Using ABINIT with PBE, we search for the thickness of a film with (100) faces that gives ZrSi (Pnma) a work function of 2.727 eV, accepting any result within 0.020 eV of this value. The setup permits computations at 3.5, 7, 10.5 and 14 Å, and no further settings are included in the series.

The search opens with a run at 10.5 Å, which gives 2.681 eV. Because the value is too low and the direction of the change is not yet known, a second calculation is carried out at 3.5 Å, giving 3.037 eV. Because the runs at 3.5 Å and 10.5 Å fall on either side of the target, the next calculation is placed at 7 Å, between them, and yields 2.732 eV. This lies within the tolerance around the target of 2.727 eV, so the search ends here after three runs.